**Crystals that contain scandium: finding a match for a target formation energy**

Here we have 9 crystals that contain scandium, and we want the one whose formation energy is -2.27 eV/atom, within 0.06 eV/atom. We'll compute formation energy candidate by candidate with PBEsol in VASP.

Here is the mean nearest-neighbour distance of each candidate, from earlier calculations:

| candidate | structure | mean nearest-neighbour distance (Å) |
|---|---|---|
| Sc2GaP3 | P-6m2 | 2.6088 |
| CuScO2 | P4/mmm | 2.0241 |
| Sc4InN5 | I4/m | 2.1921 |
| Mg2ScAl3O8 | R-3m | 1.9437 |
| ScZn4 | I4/mmm | 2.4752 |
| Y2Sc5InN8 | P4/mmm | 2.2772 |
| Lu2Sc3N5 | Immm | 2.2612 |
| YScInN3 | Pmmm | 2.2956 |
| ScInAg2S4 | P2/m | 2.3836 |

So to pick the next candidate, we lean on what earlier results show for crystals that contain scandium: those with a larger mean nearest-neighbour distance mostly have a higher formation energy.

We start with ScZn4, and its formation energy comes out at -0.21 eV/atom. The value being too high, the search turns to CuScO2, which has a smaller mean nearest-neighbour distance (2.0241 Å). Its calculated value is -1.92 eV/atom. A linear estimate from the last two runs points to a mean nearest-neighbour distance of around 1.9318 Å. So next is Mg2ScAl3O8, at 1.9437 Å, and the result is -3.13 eV/atom. So here's where we ended up after three runs. Going by the results and the rule we searched with, the crystal we want should have a mean nearest-neighbour distance between 1.9437 Å and 2.0241 Å. None of the candidates we haven't tried falls in that window, though. The closest we got was CuScO2, at -1.92 eV/atom.